Which of these 13 carbon vacancies comes to a defect formation energy of 2.824 eV, within 0.200 eV? Each is calculated in turn with PET-OMat-S using UPET 0.3.1. For each candidate, the maximum shift of a host atom is already known from previous calculations:

```
candidate  crystal structure                                                               defect  max. shift of a host atom (Å)
Cs2PtC2                P-3m1                                          C vacancy, cell of 29 atoms                            0.1
Zr3NbC4                 R-3m                  C vacancy (next to 3 Nb and 3 Zr), cell of 31 atoms                            0.1
TaW2C3                 P-6m2                            C vacancy (next to 6 W), cell of 23 atoms                            0.0
Ta2Si3C5                 R3m                            C vacancy (site 2 of 5), cell of 39 atoms                            0.4
LiBC5                   Amm2                            C vacancy (site 3 of 3), cell of 27 atoms                            0.2
TaWMo2C4                P3m1                           C vacancy (next to 6 Mo), cell of 31 atoms                            0.0
ScTaInC                P-6m2                                          C vacancy, cell of 31 atoms                            0.0
Si2PbC3                 P3m1                            C vacancy (site 3 of 6), cell of 35 atoms                            0.2
Si4Ge3C                   Pm                            C vacancy (site 2 of 2), cell of 31 atoms                            0.4
SiGe3C4                   Cm                            C vacancy (site 4 of 4), cell of 31 atoms                            0.2
Nb2CN                  P-3m1  C vacancy, +2% biaxial strain in the (0001) plane, cell of 35 atoms                            0.1
Nb2AlC              P6_3/mmc                                          C vacancy, cell of 31 atoms                            0.0
Si3C                    P3m1                                          C vacancy, cell of 35 atoms                            1.5
```

Among carbon vacancies, a larger maximum shift of a host atom has mostly gone with a lower defect formation energy in earlier results, and the search uses this.

The calculation for the C vacancy in Nb2CN, the first candidate, gives 1.034 eV. The result is below the target. We turn to the C vacancy in TaW2C3, whose maximum shift of a host atom is smaller at 0.0 Å, and obtain 2.684 eV. Its value matches the target of 2.824 eV within the tolerance, so this is the crystal the search looked for.